Finding the biaxial strain in the (001) plane that gives SiGeSn2O8 (Imm2) a chosen density

Sought: the biaxial strain in the (001) plane at which SiGeSn2O8 (Imm2) has a density of 6.29 g/cm³, within 0.01 g/cm³. Calculations with PBE in VASP. Runs are possible only at -3.6, -2.4, -1.2 and 0 %.

The first run, at 0 %, gives 5.99 g/cm³. Current value: too low. Because stretching a crystal usually lowers its density, the search moves to −1.2 % and obtains 6.09 g/cm³. By a straight line through the last two runs, the target lies at about −3.6 %. Run at −3.6 %, the nearest available: 6.29 g/cm³. The search is complete after three runs, as this result lies within tolerance.